**On the biaxial strain in the (0001) plane at which Al2O3 (R-3c) attains a set mean nearest-neighbour distance**

The biaxial strain in the (0001) plane is to be found at which Al2O3 (R-3c) has a mean nearest-neighbour distance of 1.831 Å, within 0.002 Å. Calculations are done with PBEsol in Quantum ESPRESSO. Runs can be performed at the following settings only: -3, -2, -1 and 0 %.

The search begins at 0 %, which gives 1.864 Å.

So far the result is too high. It is known that stretching a crystal usually moves its atoms apart. The next setting was therefore −1 %, which gave 1.853 Å.

A straight line through the two latest results meets the target at about −3.0 %. The setting −3 % is taken as nearest and gives 1.832 Å.

The target is reached within the tolerance, and the search is stopped.